**Which pressure yields the wanted density in SiSnPbC (R3m)**

At what pressure does the density of SiSnPbC (R3m) reach 7.89 g/cm³, within 0.02 g/cm³? Calculations with LDA in SIESTA answer this. The available settings are 0, 1.5, 3 and 4.5 GPa. No others can be computed.

We start at 0 GPa and get 7.60 g/cm³. So far the result is too low. We know that pressure raises the density. That points to 1.5 GPa, which gives 7.75 g/cm³. A straight line through the last two runs reaches the target near 2.9 GPa. The nearest available setting is 3 GPa, which gives 7.89 g/cm³. This is within the tolerance. The search ends.